Calculations with PET-OMat-S, run in UPET 0.3.1, are used to find the strain along [001] under uniaxial stress that brings the density of HfO2 (P4_2/nmc) to 10.54 g/cm³, allowing 0.02 g/cm³ either way. The calculations can only be run at a fixed set of settings, however: -2, -1, 0, +1 and +2 %.

The first run, at -1 %, gives 10.44 g/cm³.

Because stretching a crystal usually lowers its density, a value that is too low points towards -2 %. Running that setting yields 10.53 g/cm³.

That lies within the tolerance, and no further runs are needed.